## Matching the minimum direct gap of Na2S (antifluorite) to a goal through the pressure

At what pressure does the minimum direct gap of Na2S (antifluorite) come to 5.204 eV, within 0.020 eV? Calculations with mBJ in VASP answer this. The atomic positions and cell shapes were relaxed in advance, using PBEsol. The available settings are limited to 0, 1.5, 3 and 6 GPa.

The first calculation is done at 0 GPa. It comes out at 5.094 eV. The first run already used a setting at one end of the range, and its result came out too low. That leaves only the settings on one side, so the next run uses 1.5 GPa, which gives 5.193 eV. The result is close enough to the target, so we are done after two runs.